**Solution: a crystal among crystals of space group I-42m with a set volume per atom**

Among 10 crystals of space group I-42m, we look for one with a volume per atom within 0.80 Å³ of 24.62 Å³. Calculations with PET-MAD-S 1.6+D3(BJ) in UPET 0.3.1 are run for one candidate at a time. The mean atomic mass of every candidate is already known and is listed below.

| candidate | mean atomic mass (u) |
|---|---|
| AlCd2AgS4 | 60.99 |
| CdCu2SnTe4 | 108.58 |
| Cu2AgPSe4 | 72.73 |
| AlCd2AgTe4 | 108.76 |
| AlCd2AgSe4 | 84.44 |
| CdCu2SiSe4 | 72.93 |
| CdAg2SiTe4 | 108.33 |
| Zr3TiO8 | 37.46 |
| Hf3TiO8 | 59.28 |
| Li2AgPSe4 | 58.58 |

Among crystals of space group I-42m, a higher mean atomic mass mostly goes with a larger volume per atom, according to earlier results. We use this to choose the next candidate.

The search starts with CdCu2SnTe4, which gives 29.74 Å³. Since the value is too high, we choose AlCd2AgSe4, whose mean atomic mass is lower, at 84.44 u. Its result is 26.17 Å³. A linear estimate based on the last two results points to a mean atomic mass of about 73.96 u. We take CdCu2SiSe4, whose mean atomic mass of 72.93 u is closest among those left, and get 22.01 Å³. We can now state the result of the search. Based on what has been computed and on the rule that directed the choices, the mean atomic mass we are looking for lies between 72.93 u and 84.44 u. No untried candidate falls within these limits. The closest result remains that of AlCd2AgSe4, at 26.17 Å³.